Determination of the share of Se replaced by S at which P2Se3 (C2/m) attains a specified lattice parameter b

The question considered is which share of Se replaced by S brings the lattice parameter b of P2Se3 (C2/m) to 3.4119 Å, with a tolerance of 0.0100 Å. It is answered by PBE+D3(BJ) calculations in VASP 6.6.1. Results exist for the settings 0, 16.7, 66.7, 83.3 and 100 % only. Intermediate settings were not computed.

The run at 100 %, the first of the series, gives 3.3732 Å. A value that is too low at the outermost setting leaves only one direction open. This was the outcome of the first run, and the search continued with 83.3 %, which gave 3.4110 Å. This value lies within the tolerance of the target, and the search stops after two runs.